We ask at which biaxial strain in the (0001) plane the volume per atom of BN (P6_3/mmc) reaches 8.74 Å³, within 0.04 Å³, and answer with rev-vdW-DF2 calculations in VASP. Runs are available at -2, -1, 0, +1 and +2 % and at no other setting.

Our first run uses +2 % and returns 9.32 Å³.

It is known that stretching a crystal usually gives it more volume. As the present result is too high, the search continues with 0 % and finds 8.93 Å³.

A straight line through the last two runs reaches the target at about −1.0 %. The nearest available setting, −1 %, gives 8.74 Å³.

With this the search reaches 8.74 Å³ within the tolerance and stops.